Problem: from 10 crystals of space group P6_3/m, find a crystal with a mean nearest-neighbour distance of 2.96 Å (tolerance 0.04 Å). The mean nearest-neighbour distance is computed with PET-OMat-S+D3(BJ) in UPET for one candidate at a time. Known mean atomic masses of the candidates:

| candidate | mean atomic mass (u) |
|---|---|
| Sr3AlN3 | 47.41 |
| Al2Cu2Bi2S3Cl8 | 57.58 |
| Si3N4 | 20.04 |
| Sn3N4 | 58.88 |
| Ge3N4 | 39.13 |
| LaCl3 | 61.31 |
| Ge3Bi2O9 | 55.70 |
| Si3As3N | 46.15 |
| Sr3InN3 | 59.96 |
| YCl3 | 48.81 |

For crystals of space group P6_3/m, earlier results indicate that a higher mean atomic mass mostly goes with a larger mean nearest-neighbour distance. The search uses this relation. The calculation for Ge3Bi2O9, the first candidate, gives a mean nearest-neighbour distance of 1.82 Å. The last value is too low. Choosing a higher mean atomic mass leads to LaCl3, with a mean atomic mass of 61.31 u, which gives 2.94 Å. This matches the target of 2.96 Å within the tolerance. The crystal sought has been found.